For Al5AgS8 (F-43m), which pressure gives a lattice parameter a of 9.95 Å within 0.02 Å? Calculations with PET-OMat-S+D3(BJ) in UPET 0.3.1 decide. Given: calculations can be carried out at 0, 3, 6, 9 and 12 GPa and at no intermediate or further setting.

First result, at 6 GPa, is 9.87 Å. It is known that pressure usually shortens the lattice parameters. With the value too low, the search moves to 0 GPa, which gives 10.06 Å. A straight line through the last two runs reaches the target at about 3.5 GPa. The nearest available setting is 3 GPa, which gives 9.96 Å. This is within the tolerance, and the search ends.

Table of runs, in the order performed:

| pressure (GPa) | a (Å) |
|---|---|
| 6 | 9.87 |
| 0 | 10.06 |
| 3 | 9.96 |